# Using the pressure to bring the basal-plane product of resistivity and mean free path of PdTe (NiAs type) to a chosen value

We wanted to find the pressure at which PdTe (NiAs type) had a basal-plane product of resistivity and mean free path of 11.445 ×10⁻¹⁶ Ω m², give or take 0.020 ×10⁻¹⁶ Ω m². For that we ran PBEsol in Quantum ESPRESSO. Only the settings 0, 1, 2 and 3 GPa are admissible for the calculations.

To begin with we ran at 0 GPa, and the result was 11.642 ×10⁻¹⁶ Ω m².

That first run, at the outermost setting, gave a value that was too high. Nothing lay past it, so we went the other way to 1 GPa, and the result was 11.611 ×10⁻¹⁶ Ω m².

Since the last step had not gone far enough, we went on past it to 3 GPa. That gave 11.402 ×10⁻¹⁶ Ω m².

Since 1 GPa and 3 GPa bracketed the target, we ran at 2 GPa, in between, and got 11.483 ×10⁻¹⁶ Ω m².

So the search ended without a setting that hit 11.445 ×10⁻¹⁶ Ω m². The results for 2 GPa and 3 GPa sat on either side of it, and no setting lay between those two. Neither was within the tolerance. The nearer was 2 GPa, giving 11.483 ×10⁻¹⁶ Ω m². By linear interpolation the target would have been reached at about 2.5 GPa.

The runs we described are gathered here in the order in which we carried them out.

| pressure (GPa) | basal-plane product of resistivity and mean free path (×10⁻¹⁶ Ω m²) |
|---|---|
| 0 | 11.642 |
| 1 | 11.611 |
| 3 | 11.402 |
| 2 | 11.483 |